### BaS (rock salt): the biaxial strain in the (001) plane required for a specified density

To locate the biaxial strain in the (001) plane giving a density of 4.355 g/cm³ (within 0.010 g/cm³) for BaS (rock salt), a series of PBEsol calculations was run in VASP. The grid of settings comprised -2, -1, 0, +1 and +2 % only.

Starting at +2 %, we obtained 4.290 g/cm³. The value obtained so far was too low. Since stretching a crystal usually lowers its density, the next run used 0 %, which gave 4.434 g/cm³.

The straight line through the previous two runs crossed the target at about +1.1 %. At +1 %, the setting nearest to this, the value was 4.361 g/cm³. The value was within the tolerance, and the search was complete after three runs.

All runs described above are listed in the table below in the order in which they were performed.

```
strain (%)  density (g/cm³)
2                     4.290
0                     4.434
1                     4.361
```